Determination of the strain along [0001] under uniaxial stress that yields a prescribed volume per atom in YAl3O6 (R3)

Calculations with BLYP in Quantum ESPRESSO 7.5 are used to find the strain along [0001] under uniaxial stress for which YAl3O6 (R3) attains a volume per atom of 10.30 Å³, to within 0.01 Å³. The settings considered here are restricted to 0, +0.75, +1.5 and +2.25 %.

The search is begun at 0 %, where 10.20 Å³ is found. It is known that stretching a crystal usually gives it more volume. With the current value too low, the calculation was therefore repeated at +1.5 %, which yielded 10.30 Å³. The result is therefore sufficiently close to the target of 10.30 Å³, and no further runs were needed.